**The density of states near the Fermi level of Mn3RhN (Pm-3m) as a function of pressure: locating a target value**

The aim here is to find the pressure at which the density of states near the Fermi level of Mn3RhN (Pm-3m) comes to 1.328 states/eV per atom, within 0.004 states/eV per atom. Each step is a PBE+rVV10L calculation run in VASP 6.6.1. Calculations are available only at 0, 3, 6 and 12 GPa, so the answer has to be one of these settings.

A first calculation at 12 GPa yields 1.288 states/eV per atom.

The first run used a setting at the end of the available range, and its result was too low. Only settings on one side therefore remain, and the next to try is 6 GPa, which gives 1.326 states/eV per atom.

That is close enough to 1.328 states/eV per atom, and the search stops after two runs.